**Screening crystals that contain nickel by shear modulus**

Which of 13 crystals that contain nickel has a shear modulus of 134 GPa, within 2 GPa? The shear modulus is calculated with SevenNet-l3i5 in SevenNet, one candidate at a time.

Values of formation energy from earlier calculations are available for all candidates and are shown in the following table.

| candidate | structure | formation energy (eV/atom) |
|---|---|---|
| Co2NiIrSi8 | R3m | −0.466 |
| MnNi6Pt | P4/mmm | −0.069 |
| Ni3Pd | P2_1/m | 0.023 |
| Mn2CoNi | P2/m | 0.051 |
| CoNiPt2 | P2/m | −0.039 |
| AlNi2Cu | P4/mmm | −0.407 |
| Ni3IrSi4 | Pmc2_1 | −0.559 |
| Ti2TaNbAl8Ni4 | Fmm2 | −0.411 |
| Ni3AuSn4 | P2/m | −0.231 |
| Mn3Co2Ni | P4/mmm | −0.001 |
| TiCoNiIr | Pmmm | −0.475 |
| Ni2PdPtGe4 | Pm | −0.404 |
| Ni3SnPbS2 | R-3m | −0.381 |

Within crystals that contain nickel, earlier results link a higher formation energy to a higher shear modulus in most cases. Candidates are chosen with this in mind. We start with Ni2PdPtGe4: 35 GPa. Since the value is below the target, the next candidate has a higher formation energy: Mn2CoNi at 0.051 eV/atom, giving 134 GPa. The search therefore ends: this is the crystal sought.